## Selecting a crystal by formation energy among crystals of three elements

This search looks among 13 crystals of three elements for a formation energy of −1.48 eV/atom, within 0.10 eV/atom, calculating one candidate at a time with r2SCAN in the unnamed plane-wave code.

Values of the mean nearest-neighbour distance from earlier calculations are collected below for all candidates.

```
candidate  structure  mean nearest-neighbour distance (Å)
Zn6WO8         Fm-3m                                2.087
Sc2GeO5         C2/c                                1.866
Nb2VN3         P-6m2                                2.162
NiPdGe2       Pmn2_1                                2.412
Ga3InO6           R3                                1.950
Pb6TeSe5        P3m1                                3.035
V2Zn5Al         C222                                2.670
Ag3Br2Cl       P-3m1                                2.838
Zn4TeSe3       Pm-3m                                2.716
TiMoSi          Fmmm                                2.542
In2Ge3O6      I4/mmm                                2.008
Mg6Zn5In        Imm2                                2.682
ScBiO3        I4/mcm                                2.139
```

Guiding the choice here is a trend from earlier results for crystals of three elements, in which a larger mean nearest-neighbour distance mostly comes with a higher formation energy. First, TiMoSi is calculated, giving −0.58 eV/atom. Since the result is too high, Nb2VN3 is chosen for its smaller mean nearest-neighbour distance (2.162 Å). It gives −1.28 eV/atom. Using a straight line through the last two results, the target mean nearest-neighbour distance is about 2.053 Å. Among the remaining candidates Zn6WO8 is closest, at 2.087 Å, and yields −1.45 eV/atom. This is within the tolerance of the target, so this crystal is the one sought.